For GaAlN2 (Pm), the biaxial strain in the (100) plane is varied until the band gap is 1.86 eV within 0.01 eV. Each run is a PBE calculation in CP2K. Geometries come from an earlier relaxation with PBEsol. We can run at -1.5, -0.75, 0, +0.75 and +1.5 %, nothing in between.

Run one is at +0.75 % and gives 1.73 eV. Too low, with no direction known from one run. Second run at +1.5 %: 1.65 eV.

The last two runs give a linear estimate of about -0.47 %. Nearest available: -0.75 %, with 1.83 eV. Right direction, but too short a step. Going further, to -1.5 %, gives 1.85 eV. The search ends with this run, as the result lies within the tolerance.